## Share of Cd replaced by Mg required for a target effective hole mass in Cd3Se2S (Cmc2_1)

The question is which share of Cd replaced by Mg brings the effective hole mass of Cd3Se2S (Cmc2_1) to 0.22 mₑ, within 0.02 mₑ. Calculations with LDA in SIESTA 5.4.2 answer it. Runs are available only at 0, 33.3, 66.7, 83.3 and 100 %.

Run 1 at 83.3 % yields 0.56 mₑ. This is above the target. To find which way to go, a second run follows at 33.3 %. It gives 0.35 mₑ. By a linear estimate the target lies at about 2 %. The next run is at the nearest available setting, 0 %: 0.22 mₑ. This meets the target of 0.22 mₑ within tolerance, so no further runs are needed.

The following table lists each of the runs above in the order in which they were carried out.

| share replaced (%) | hole mass (mₑ) |
|---|---|
| 83.3 | 0.56 |
| 33.3 | 0.35 |
| 0 | 0.22 |